### Searching among films with (100) faces for a given ionisation energy

This section searches 12 films with (100) faces for an ionisation energy of 5.59 eV, with a tolerance of 0.10 eV. The ionisation energy is calculated for each candidate in turn, with PBE in CP2K 2026.2. Structural relaxation was done beforehand with r2SCAN, a different method from that of the calculations themselves.

Earlier calculations provide the band gap for all candidates, shown in the table.

<table>
<tr><th>candidate</th><th>crystal structure</th><th>film</th><th>band gap (eV)</th></tr>
<tr><td>Si2Ge3Sn(100)</td><td>I-4m2</td><td>4.1 Å, H-capped</td><td>1.47</td></tr>
<tr><td>Ag3PS4(100)</td><td>Pmn2_1</td><td>15.1 Å</td><td>1.61</td></tr>
<tr><td>HfSiO4(100)</td><td>P-42_1m</td><td>9.0 Å</td><td>4.76</td></tr>
<tr><td>Al2O3(100)</td><td>C2/m</td><td>5.8 Å</td><td>4.45</td></tr>
<tr><td>HfO2(100)</td><td>C2/m</td><td>18.9 Å</td><td>3.50</td></tr>
<tr><td>GaInSb2(100)</td><td>Pmn2_1</td><td>4.5 Å</td><td>1.03</td></tr>
<tr><td>CsAuO(100)</td><td>Cmcm</td><td>5.8 Å</td><td>1.36</td></tr>
<tr><td>AlGa2As3(100)</td><td>Imm2</td><td>8.0 Å</td><td>1.09</td></tr>
<tr><td>BaClF(100)</td><td>P4/nmm</td><td>8.7 Å</td><td>5.12</td></tr>
<tr><td>AlIn2As3(100)</td><td>I-4m2</td><td>4.2 Å</td><td>1.62</td></tr>
<tr><td>Mg4Zn3O7(100)</td><td>C2/m</td><td>9.5 Å</td><td>1.61</td></tr>
<tr><td>NbSi2BiO8(100)</td><td>I-4m2</td><td>10.2 Å</td><td>1.74</td></tr>
</table>

For films with (100) faces, earlier results suggest that the ionisation energy is mostly higher where the band gap is larger. The choice of candidates follows this trend.

Starting with BaClF(100), the ionisation energy comes out at 6.30 eV.

Since the value is too high, the search turns to a smaller band gap, choosing Al2O3(100) (4.45 eV). It gives 7.12 eV.

Contrary to the rule of thumb, Al2O3(100) took the value further from the target. The band gap is evidently not the only factor, and the search goes on. Since the value is too high, the search turns to a smaller band gap, choosing HfO2(100) (3.50 eV). It gives 5.64 eV.

With this result the target is met, and the search among the crystals is complete.